**Effect of pressure on the density of GaInS2 (P-6m2)**

Target: a density of 4.671 g/cm³ for GaInS2 (P-6m2), within 0.009 g/cm³. Setting varied: pressure. Method: PBEsol+D3 in GPAW 26.7.0. The data set covers 0, 0.5, 1, 1.5 and 2 GPa and no other settings.

At 1.5 GPa, the first run gives 4.641 g/cm³.

So far the result is too low. We know that pressure raises the density. This points to 2 GPa, which gives 4.688 g/cm³. The search ends without a match. The target, 4.671 g/cm³, falls between the results for 1.5 GPa and 2 GPa. These are neighbouring settings, but neither is close enough. 2 GPa comes closest, at 4.688 g/cm³. Linear interpolation puts the target near 1.82 GPa.